This search looked for a crystal among 13 crystals that contain copper with a formation energy of -0.7130 eV/atom, within 0.1000 eV/atom. The formation energy was computed one candidate at a time, with LDA in VASP 6.6.1.

Earlier calculations had given the mean nearest-neighbour distance for each candidate, as shown in the following table.

```
candidate            structure  mean nearest-neighbour distance (Å)
CuRh                      Cmmm                               2.5208
ScGaCu2O4                P-3m1                               1.8634
ZnCuF4                    Cmmm                               1.9558
Ni2CuRu                   Cmmm                               2.4867
ZnCu2SiS4                I-42m                               2.1912
RbCuF3        cubic perovskite                               2.1561
CuSbBr4                   P2/m                               2.6123
TaNbCu2O6                  R32                               1.9440
EuMg2Cu9              P6_3/mmc                               2.5161
Cr2Cu6BrClO8              P4mm                               1.8973
ZnCu2PbS4                I-42m                               2.2968
InCu7                    Fm-3m                               2.5783
TaCu2BrN2                P-6m2                               2.1088
```

Among crystals that contain copper, a larger mean nearest-neighbour distance had mostly come with a higher formation energy in earlier results, so this trend was followed when picking candidates.

1. I started with RbCuF3, which gave -2.3049 eV/atom.
2. Because the result was too low, the search turned to a larger mean nearest-neighbour distance. CuSbBr4, with a mean nearest-neighbour distance of 2.6123 Å, gave -0.7144 eV/atom.

This identified the crystal that had been sought, so no more candidates were checked.